The extinction coefficient at 193 nm of FeSi (P2_13) should come to 2.453, within 0.030. The question is which biaxial strain in the (110) plane achieves this. Runs with N12 in VASP are used to find out. The search is limited to -4.5, -3, -1.5 and 0 %. Runs cannot be made at any other setting.

The opening run uses 0 %. It yields 3.103.

Run one sat at the edge of the available settings. It came out too high. The remaining candidates all lie on one side. Next is -3 %. Its value is 2.456.

The result meets the target of 2.453 within the tolerance. The search stops after two runs.